Finding a target formation energy among crystals of space group Cm that contain sulfur

The task is to find, among 14 crystals of space group Cm that contain sulfur, a crystal with a formation energy of -0.691 eV/atom, give or take 0.020 eV/atom. Calculations with PBE, carried out in VASP, are made for one candidate after another.

Each candidate's volume per atom is available from earlier calculations, and the table that follows sets these values side by side.

<table>
<tr><th>candidate</th><th>volume per atom (Å³)</th></tr>
<tr><td>Ti2Pt2SeS7</td><td>20.12</td></tr>
<tr><td>ZnCdHgS3</td><td>24.22</td></tr>
<tr><td>Cd2Pb8Te5S5</td><td>31.22</td></tr>
<tr><td>Zn5Te2Se2S</td><td>25.09</td></tr>
<tr><td>Cd2TeS</td><td>30.97</td></tr>
<tr><td>Mg5Cd3Se3S5</td><td>25.50</td></tr>
<tr><td>Ag2Bi2Te3S3</td><td>31.09</td></tr>
<tr><td>Mg2Zn3Te4S</td><td>29.11</td></tr>
<tr><td>Zn5Cd5Se8S2</td><td>25.83</td></tr>
<tr><td>Hg6Se5S</td><td>30.17</td></tr>
<tr><td>ZnBe3TeSe2S</td><td>19.39</td></tr>
<tr><td>Zn3Cd5S8</td><td>23.72</td></tr>
<tr><td>Ge6Sn3Te3Se2S4</td><td>25.79</td></tr>
<tr><td>ZnCd2Te2S</td><td>30.28</td></tr>
</table>

Since earlier results for crystals of space group Cm that contain sulfur show that a larger volume per atom mostly goes with a higher formation energy, the volume per atom of each candidate serves as a guide in choosing which one to try.

The search begins with Cd2Pb8Te5S5, which yields -0.424 eV/atom.

Since the value lies above the target, we turn to a crystal with a smaller volume per atom, namely Zn5Cd5Se8S2 with 25.83 Å³, and obtain -0.651 eV/atom.

Drawing a straight line through the two latest results, we expect the target near a volume per atom of 24.88 Å³. The closest remaining candidate is Zn5Te2Se2S (25.09 Å³), which yields -0.601 eV/atom.

The result for Zn5Te2Se2S moved away from the target, against the rule of thumb, so the volume per atom is clearly not all that counts. The search continues nonetheless. Because the last value is too high, the next candidate should have a smaller volume per atom. ZnCdHgS3, at 24.22 Å³, is chosen and yields -0.508 eV/atom.

With ZnCdHgS3, the value moved away from the target rather than toward it. This shows that the volume per atom is not the only factor, and the search goes on. Being above the target, the result points toward a smaller volume per atom, so we calculate Ti2Pt2SeS7 (20.12 Å³) and find -0.766 eV/atom.

Since the value lies below the target, we turn to a crystal with a larger volume per atom, namely Zn3Cd5S8 with 23.72 Å³, and obtain -0.680 eV/atom.

With that, the search is over, since this crystal matches the target within the tolerance after six runs.